The aim is to find, among 10 films with (110) faces that contain oxygen, one with a band gap of 2.185 eV, within 0.100 eV. Candidates are calculated one after the other with PBEsol in GPAW. Earlier calculations give the mean nearest-neighbour distance of each candidate:

```
candidate       crystal structure                    film  mean nearest-neighbour distance (Å)
Mg2CdO3(110)               I4/mmm                   6.7 Å                                2.121
SrO(110)                rock salt                   7.2 Å                                2.371
TaO2(110)                I4_1/amd                   5.7 Å                                1.912
Cd3Hg2O5(110)                   –  8 Å, Hg at the surface                                2.301
TiO2(110)                I4_1/amd                   6.7 Å                                1.846
Ba2CaMoO6(110)              Fm-3m                   8.9 Å                                2.109
YVO4(110)                I4_1/amd                   7.5 Å                                1.801
HfTiO4(110)                I4_1md                   9.4 Å                                1.893
CdO(110)              zinc blende                   7.2 Å                                2.118
SiGeO4(110)                I4_1md                   4.3 Å                                1.752
```

The choice of the next candidate follows a trend from earlier results for films with (110) faces that contain oxygen: where the mean nearest-neighbour distance is larger, the band gap is mostly smaller. The first candidate is Mg2CdO3(110). Its band gap comes out as 1.420 eV. The value is too low. The candidate TaO2(110) has a smaller mean nearest-neighbour distance, 1.912 Å, and its result is 0.000 eV. TaO2(110) moved the value away from the target. The mean nearest-neighbour distance is therefore not the only factor, and the search continues. Since the value is below the target, the search moves to a smaller mean nearest-neighbour distance. SiGeO4(110), at 1.752 Å, yields 3.157 eV. By a linear estimate, the target corresponds to a mean nearest-neighbour distance of about 1.801 Å. Among the remaining crystals, YVO4(110) at 1.801 Å is closest. It gives 2.706 eV. Fitting a straight line to the last two points places the target near a mean nearest-neighbour distance of 1.858 Å. TiO2(110), with 1.846 Å, is nearest among those left and yields 2.208 eV. The crystal meets the criterion, so no further candidate is needed. Total: five runs.